# Finding a crystal with a chosen lattice parameter a among crystals with the Heusler structure

This part records a search among 12 crystals with the Heusler structure for a lattice parameter a of 6.9369 Å, within 0.0500 Å. Each candidate was calculated on its own with r2SCAN in the unnamed plane-wave code.

The table below gives the known mean atomic mass of every candidate.

```
candidate  mean atomic mass (u)
MnAlNi2                      50
V2CrFe                       52
ScCd2Ru                      93
AlRu2W                      103
Mg2AgAu                      88
SmLuIn2                     139
Ta2HgMo                     165
ZnIn2Ag                     101
MnInNi2                      72
MnGaNi2                      61
TaAlRu2                     103
NiPd2Sn                      98
```

I chose candidates using a trend from earlier results for crystals with the Heusler structure. Within this group, a higher mean atomic mass is mostly accompanied by a larger lattice parameter a. For the first candidate, SmLuIn2, I obtained 7.5667 Å. Since the result was too high, the next candidate needed a lower mean atomic mass. I chose ZnIn2Ag, with 101 u, and got 6.9468 Å. That matches the target of 6.9369 Å within the tolerance, which makes this crystal the one sought. The search took two runs.